# Uniaxial stress of LaMg (CsCl type) versus strain along [001] under uniaxial stress: search for a target value

Target: a uniaxial stress of 0.21 GPa for LaMg (CsCl type), within 0.05 GPa. The strain along [001] under uniaxial stress is varied, and each run is calculated with PBEsol in the unnamed plane-wave code. The available settings are limited to -2, -1, +1 and +2 %.

The first run, at +2 %, gives 0.45 GPa. Because more stretching needs more tensile stress, a value that is too high points to the next setting, −1 %. It gives −0.23 GPa. The last two runs, joined by a straight line, point to about +0.9 %. The nearest setting, +1 %, gives 0.23 GPa. This satisfies the target within tolerance, and the search ends.